Finding the strain along [010] under uniaxial stress that gives InBrO (Pmmn) a chosen mean nearest-neighbour distance

This section asks what strain along [010] under uniaxial stress brings the mean nearest-neighbour distance of InBrO (Pmmn) to 2.362 Å. A tolerance of 0.002 Å applies, and the calculations use PBE+D3(BJ) in VASP 6.6.1. Runs can be carried out at 0, +1.5, +3 and +4.5 %, and at no other setting.

The initial run is made at 0 % and gives 2.333 Å.

The value so far is too low. It is known that stretching a crystal usually moves its atoms apart. The next run therefore uses +1.5 %, which gives 2.347 Å.

Drawing a straight line through the two latest points places the target near +3.1 %. The run is made at +3 %, the nearest available setting, and gives 2.362 Å.

This result is within the tolerance. No further run is needed.